I ran PBEsol in VASP 6.6.1 to find the biaxial strain in the (001) plane at which Sc2Si2O7 (C2/m) reaches a volume per atom of 11.434 Å³. The tolerance was 0.020 Å³. I can only run it at -3, -2, -1 and 0 %.

I started at 0 %. That gives 11.502 Å³. The current value is too high. The relevant fact here is that stretching a crystal usually gives it more volume. Following it, the next setting is -2 %. That run gives 11.274 Å³.

Drawing a straight line through the last two points puts the target near -0.6 %. The nearest setting I can use is -1 %. It gives 11.389 Å³. So there is no setting that works. 11.434 Å³ lies between what -1 % and 0 % give, and they are adjacent. Both results are outside the tolerance. Of the two, -1 % is closer at 11.389 Å³. A straight-line estimate gives about -0.6 % for the target.